## Locating a target maximum zone-centre phonon frequency without LO shift among crystals of four elements

Suppose we need a crystal with a maximum zone-centre phonon frequency without LO shift of 232.72 cm⁻¹, within 30.00 cm⁻¹, from a set of 11 crystals of four elements. Calculations with PET-OMat-S+D3(BJ) in UPET 0.3.1 are done for one candidate after another.

Earlier calculations provide the volume per atom of each candidate, and we list these values here.

| candidate | volume per atom (Å³) |
|---|---|
| InBAsN (Amm2) | 19.6 |
| TaNb2AsO10 (Amm2) | 16.2 |
| LaNbN2Cl2 (R3m) | 18.9 |
| GaSbTe2S (R3m) | 26.2 |
| In8Te3Se3S2 (P3m1) | 30.8 |
| SiGeSnN4 (Pm) | 12.8 |
| YScAl2N4 (P4mm) | 10.9 |
| In2Sb2Te3S3 (Cm) | 27.0 |
| Mo3TeSeS4 (Cm) | 19.0 |
| Cs4CdAsP (R3m) | 45.8 |
| K2MgSnF6 (C2/m) | 15.7 |

Earlier results help here. Among crystals of four elements, those whose volume per atom is larger mostly have a maximum zone-centre phonon frequency without LO shift that is lower, and this guides the choice.

A first calculation for SiGeSnN4 yields a maximum zone-centre phonon frequency without LO shift of 941.22 cm⁻¹. Since the result is too high, we move to In8Te3Se3S2, whose volume per atom of 30.8 Å³ is larger. Its result is 238.07 cm⁻¹. The result agrees with 232.72 cm⁻¹ within the tolerance, so this is the crystal that was sought.